This example shows how to search 11 crystals of the NiAs type for a Fermi velocity of 6.59 ×10⁵ m/s, to within 0.30 ×10⁵ m/s, by calculating the Fermi velocity of one candidate at a time with LDA in FLEUR. These calculations start from crystal structures that had been relaxed with another method, namely PBEsol. The table below lists the mean atomic mass of each candidate, which is already known.

```
candidate  mean atomic mass (u)
CoAs                       66.9
CoSe                       69.0
AuSn                      157.8
InSe                       96.9
PtSi                      111.6
NbN                        53.5
AlP                        29.0
NiSb                       90.2
CdAu                      154.7
CrTe                       89.8
ZnPt                      130.2
```

Earlier results for crystals of the NiAs type show that those with a higher mean atomic mass mostly have a higher Fermi velocity. We use this to guide our choice. First, CdAu: the calculation gives 11.30 ×10⁵ m/s. The result is above the target, so the next candidate should have a lower mean atomic mass. We choose CrTe, with 89.8 u, and get 3.29 ×10⁵ m/s. Fitting a straight line to the last two results, we expect the target near a mean atomic mass of 116.5 u. We try PtSi, the nearest remaining candidate at 111.6 u, and get 8.77 ×10⁵ m/s. The last two results define a straight line that reaches the target at a mean atomic mass of about 102.9 u. InSe, with 96.9 u, is the closest of the remaining crystals, and it gives 7.84 ×10⁵ m/s. We are above the target, so we go to NiSb, whose mean atomic mass is lower at 90.2 u. This gives 6.53 ×10⁵ m/s. This is within the tolerance, so this crystal is the one we were looking for.